We searched 14 single layers for an ionisation energy of 5.515 eV (within 0.070 eV). The ionisation energy of each candidate was computed in turn with HSE06 in VASP. The crystal structures had been relaxed with PBE before these calculations.

We start from the band gap values of the candidates, which earlier calculations have already provided.

```
candidate	band gap (eV)
Hf2SnSeS5	1.6
PtSe2	1.9
Si2GeP3	2.5
BiSb5Te3Se6	1.2
GdLuBr6	5.4
Mg2SnTeSe6	1.6
PtTe2	1.1
ZnSe	0.9
SnPbO2	3.3
PtS2	2.6
Bi4Sb2Te3Se6	1.3
ZnHgI4	2.9
Hf2Se3S	1.4
AsI3	2.9
```

For single layers, earlier results indicate that the ionisation energy is mostly higher where the band gap is larger. We rely on this when choosing candidates.

1. The first candidate is PtSe2, with an ionisation energy of 6.234 eV.
2. The result exceeds the target, which points to a smaller band gap. We therefore take ZnSe (0.9 eV) and obtain 5.525 eV.

ZnSe gives 5.525 eV, close enough to 5.515 eV, and is the answer after two runs.